**Finding the thickness of a film with (010) faces that gives CoTe2 (Pnnm) its desired mean nearest-neighbour distance**

The aim here is to find the thickness of a film with (010) faces at which CoTe2 (Pnnm) attains a mean nearest-neighbour distance of 2.526 Å, to within 0.001 Å. The answer comes from calculations with PET-MAD-S 1.6, run in UPET 0.3.1. Within this study, a crystal can be computed at 9.3, 12.4, 15.5 and 18.6 Å only.

A first calculation at 12.4 Å yields 2.517 Å. Because the value is below the target and its trend is not yet known, the next run is placed at 9.3 Å. It gives 2.507 Å.

The last step went the wrong way, so the next run is at 15.5 Å, on the other side. It gives 2.526 Å. The value is acceptably close to 2.526 Å, and no further runs are required.